We seek, among 12 crystals of space group I4_1md, one with a formation energy of -2.99 eV/atom (tolerance 0.10 eV/atom). Candidates are calculated one by one with PBE in SIESTA 5.4.2. From earlier calculations, the volumes per atom of the candidates are as follows.

| candidate | volume per atom (Å³) |
|---|---|
| NaBiSO | 19.941 |
| TiTaO4 | 11.468 |
| NbP | 16.073 |
| WAs | 16.785 |
| TaAs | 17.770 |
| NbAs | 17.960 |
| LaInSb | 32.005 |
| ZrNbCN | 11.857 |
| MoAs | 16.651 |
| TaAlO4 | 10.598 |
| PdF4 | 13.258 |
| YAlGe | 21.225 |

We are guided by earlier results for crystals of space group I4_1md: where the volume per atom is larger, the formation energy is mostly higher as well. First, TaAs: -0.49 eV/atom. The value is too high. Moving to a smaller volume per atom, TaAlO4 (10.598 Å³) gives -3.00 eV/atom. That matches the target within the tolerance, and the search is complete after two runs.